Calculations with SCAN in VASP were made one candidate at a time to find which of 9 crystals that contain selenium had a band gap of 0.423 eV, with a tolerance of 0.090 eV. All structures used here had first been relaxed with HSE06.

The mean atomic mass of each candidate was already known and is listed in the following table.

| candidate | structure | mean atomic mass (u) |
|---|---|---|
| MgSe | zinc blende | 51.6 |
| Ba2HfSe4 | I4/mmm | 109.9 |
| AlGa3Ag4Se8 | C2 | 81.2 |
| MgCdSe2 | Cm | 73.7 |
| Ge3Se5O | P1 | 69.9 |
| Pt4Se3S | P-1 | 131.2 |
| PtSe | P4_2/m | 137.0 |
| Mg6Se5S | C2/m | 47.7 |
| HfPb2Se4 | I4/mmm | 129.8 |

Among crystals that contain selenium, a higher mean atomic mass had mostly gone with a smaller band gap in earlier results. The choice of candidates followed this trend.

1. The first candidate was MgCdSe2, whose band gap came out at 1.962 eV.
2. Too high a value led to HfPb2Se4, whose mean atomic mass of 129.8 u was higher. The calculation gave 0.648 eV.
3. A linear estimate from the last two results placed the target near a mean atomic mass of 139.4 u. The closest remaining candidate was PtSe, with 137.0 u, which gave 0.263 eV.
4. By a linear estimate through the last two results, the target lay at a mean atomic mass of about 134.0 u. Of those not yet calculated, Pt4Se3S, at 131.2 u, came closest. It gave 0.313 eV.

The search ended without a match. Taken together with the rule that had guided it, the results indicated that the desired crystal would have its mean atomic mass between 129.8 u and 131.2 u, yet none of the candidates still untried fell within that range. The nearest value obtained was that of Pt4Se3S, at 0.313 eV.